Goal: a lattice parameter a of 5.2693 Å for AlGa3O6 (R3), within 0.0200 Å, set by share of Ga replaced by In. All runs are SevenNet-l3i5 calculations in SevenNet. The answer must come from runs at 0, 33.3, 66.7 and 100 %, since these are the only settings that can be computed.

Starting at 33.3 % gives 5.1254 Å.

The first value was too low. A run at 100 %, made to find the direction, gives 5.3881 Å.

The last two runs, joined by a straight line, meet the target at roughly 70 %. The next run is at 66.7 %: 5.2619 Å.

The target is met within the tolerance, which ends the search.